Density of Ta8CN7 (Pm) as a function of strain along [100] under uniaxial stress

Calculations with r2SCAN in VASP are used to find the strain along [100] under uniaxial stress that brings the density of Ta8CN7 (Pm) to 12.42 g/cm³ within 0.01 g/cm³. Calculations are available only at the following settings: -3, -1.5, 0, +1.5 and +3 %.

An initial run is made at -1.5 % and gives 12.47 g/cm³. With the result too high, the next setting is chosen on the side indicated by physics: stretching a crystal usually lowers its density. The run at +1.5 % returns 12.35 g/cm³. From a straight line through the previous two points, the target should be reached at roughly -0.2 %. The next run, at 0 %, gives 12.42 g/cm³. The result is close enough to the target, and the search stops after three runs.